The question here is at which strain along [001] under uniaxial stress the volume per atom of Zn4SeS3 (Pm) reaches 20.691 Å³, within 0.008 Å³. I answered it with Stillinger-Weber calculations in LAMMPS. We were limited to runs at -0.75, 0, +0.75 and +1.5 %.

I started at 0 %. This gives 20.739 Å³. So far the result is too high. Since stretching a crystal usually gives it more volume, the next setting should be -0.75 %. The run with -0.75 % gives 20.689 Å³. The target of 20.691 Å³ is met within the tolerance. The search took two runs.